# Films with (001) faces: looking for a suitable ionisation energy

Among 9 films with (001) faces, the aim was to find one whose ionisation energy is 6.5 eV, give or take 0.1 eV. Each candidate was calculated in turn with PBE, using Quantum ESPRESSO 7.5. The structures had already been relaxed with PBEsol before any of these calculations.

Earlier calculations already give us the band gap for every candidate, listed here:

| candidate | crystal structure | film | band gap (eV) |
|---|---|---|---|
| HfO2(001) | P2_1/c | 10.3 Å | 3.791 |
| NaClO3(001) | P2_1/m | 18.7 Å | 5.068 |
| MgZnO2(001) | – | 8 Å, Zn at the surface | 1.417 |
| Al2SiO5(001) | Cmcm | 13.6 Å | 4.982 |
| LiMgN(001) | Pnma | 12.5 Å | 0.461 |
| ZnO(001) | rock salt | 17.1 Å | 0.875 |
| Sn3S2O4(001) | – | 8 Å, S at the surface | 0.865 |
| ZrO2(001) | rutile | 6.5 Å | 3.989 |
| OsSe2(001) | Pa-3 | 11.9 Å | 0.150 |

I chose candidates with one trend in mind: in earlier results for films with (001) faces, those with a larger band gap tend to have a higher ionisation energy. For LiMgN(001), the first candidate, the ionisation energy came out as 2.8 eV. The value falls short, which calls for a larger band gap. NaClO3(001), with 5.068 eV, gave 6.7 eV. A linear estimate based on the last two runs points to a band gap of about 4.832 eV, so I took Al2SiO5(001), whose band gap of 4.982 eV is the nearest remaining. It gave 7.8 eV. With Al2SiO5(001) the search went backwards, despite the rule of thumb, so the band gap evidently isn't everything. Since the result is above the target, I picked ZrO2(001), whose band gap is smaller, at 3.989 eV. It came out at 6.5 eV. So this is the crystal in question, and the search ended after four runs.